We searched 10 crystals that contain cadmium for one with a band gap of 1.1 eV, to within 0.1 eV. Candidates were calculated one after the other with PBE in GPAW.

For each candidate, the formation energy is already known from earlier calculations, as listed below.

```
candidate           formation energy (eV/atom)
CdSiGeSnO7 (P1)                         -1.811
Cd8Te3SeS4 (P3m1)                       -0.542
Zn3CdS4 (P-43m)                         -0.768
ZnCdHg2SeS3 (Pmm2)                      -0.443
CdFe2Hg (Heusler)                        0.538
HfCdSb2 (P3m1)                          -0.036
Mg3Zn3Cd2O8 (P3m1)                      -1.733
BaCdSeO (Cmcm)                          -1.537
Na4Cd2CS2 (P4/mmm)                      -0.078
MgZn2CdSe4 (P3m1)                       -0.806
```

Among crystals that contain cadmium, a higher formation energy mostly goes with a smaller band gap, according to earlier results. This guides which candidate to try next.

For the first candidate, Na4Cd2CS2, the calculation yields a band gap of 0.0 eV. The result falls short of the target, which points to a crystal with a lower formation energy. For BaCdSeO, with -1.537 eV/atom, the value is 1.1 eV. The search is complete: this is the crystal being looked for.